Dependence of the band gap of Ba2TaBiO6 (R-3) on pressure

Calculations with r2SCAN, performed in VASP 6.6.1, are used to determine the pressure at which Ba2TaBiO6 (R-3) attains a band gap of 2.640 eV, within 0.010 eV. Runs are restricted to the settings 0, 3, 6, 9 and 12 GPa.

Starting at 0 GPa, the calculation gives 2.902 eV. At the limit of the range the value obtained was higher than required. The search therefore moves inward to 6 GPa, for which the calculation gives 2.772 eV.

Drawing a straight line through the two latest results gives about 12.1 GPa for the target. The run is made at 12 GPa, the nearest available setting, and yields 2.639 eV. This result lies within the tolerance, and the search ended.

The runs described above are listed in the following table in the order in which they were carried out.

| pressure (GPa) | band gap (eV) |
|---|---|
| 0 | 2.902 |
| 6 | 2.772 |
| 12 | 2.639 |